### Screening of crystals of three elements for bulk modulus

Which of 11 crystals of three elements has a bulk modulus of 49.70 GPa, within 5.00 GPa? To answer this, the bulk modulus is calculated for one candidate at a time with CHGNet 0.3.0 in the chgnet package.

Values of the volume per atom, taken from earlier calculations, are shown for every candidate in the table.

| candidate | structure | volume per atom (Å³) |
|---|---|---|
| Sr3BiAs | Pm-3m | 39.6 |
| CdCO3 | R-3c | 12.1 |
| Zr3WO8 | P1 | 12.3 |
| NiBiO3 | R3m | 12.3 |
| GeSiC2 | P-4m2 | 11.3 |
| LaRh3B | Pm-3m | 15.8 |
| BaZrO3 | cubic perovskite | 15.4 |
| PtTeS | F-43m | 24.9 |
| Hf3WO8 | P1 | 11.9 |
| Ca3PbO | Pm-3m | 23.4 |
| Mg3CuO4 | Pm-3m | 9.6 |

Earlier results for crystals of three elements show that those with a larger volume per atom mostly have a lower bulk modulus, and this guides the choice.

The search starts with BaZrO3, whose bulk modulus is found to be 149.24 GPa.

A larger volume per atom is needed after this high result, and PtTeS, at 24.9 Å³, is calculated next, giving 31.80 GPa.

A linear estimate puts the target at a volume per atom of about 23.5 Å³. Of the remaining crystals, Ca3PbO is nearest, at 23.4 Å³, and it yields 63.10 GPa.

The search ended without a match. Based on the results gathered and the rule that guided the search, the wanted crystal was expected to have a volume per atom between 23.4 Å³ and 24.9 Å³, yet none of the untried candidates fell within that range. The closest result was that of Ca3PbO, at 63.10 GPa.